The task is to find the strain along [010] under uniaxial stress at which the volume per atom of SiGe4Sn5 (Cm) reaches 28.50 Å³, within 0.02 Å³. Calculations with revTPSS in VASP answer it. The search is limited to 0, +1, +2 and +3 %. Runs cannot be made at any other setting.

The search starts at 0 %. The result is 28.37 Å³. The value so far is too low. It is known that stretching a crystal usually gives it more volume. The next setting is therefore +2 %. It gives 28.63 Å³. A linear estimate from the last two runs points to about +1.0 %. The closest setting that can be used is +1 %. The result there is 28.50 Å³. The result meets the target of 28.50 Å³ within the tolerance. The search stops after three runs.

All runs are collected below. The order is the order of calculation.

| strain (%) | volume per atom (Å³) |
|---|---|
| 0 | 28.37 |
| 2 | 28.63 |
| 1 | 28.50 |